Searching among crystals of three elements for a target minimum direct gap

Which of these 11 crystals of three elements has a minimum direct gap of 0.700 eV, give or take 0.100 eV? We work through them one by one with r2SCAN runs in VASP 6.6.1. Structures come from an earlier relaxation with PBE.

We already have the mean atomic mass for all candidates, listed here:

```
candidate  structure  mean atomic mass (u)
Ge3Sn3N8          Pm                  49.0
K5LiF6         P-3m1                  26.4
MgCd4O5          R3m                  55.4
Zr3Si3N8          R3                  33.6
MgZnO2            Cm                  30.4
AlGaS3           R32                  38.6
Cr2MoGe6        C222                  70.6
HfTiO4       P-42_1m                  48.4
BaMg2Sb2       P-3m1                  85.9
AlIn3N4           Pm                  53.4
AlAgO2           R3m                  41.7
```

The choice is guided by earlier results for crystals of three elements, where a higher mean atomic mass mostly came with a smaller minimum direct gap.

1. Starting with Cr2MoGe6: 0.312 eV.
2. That falls short. Trying a lower mean atomic mass with AlIn3N4 (53.4 u) gives 0.657 eV.

That settles it: this is the crystal we were looking for.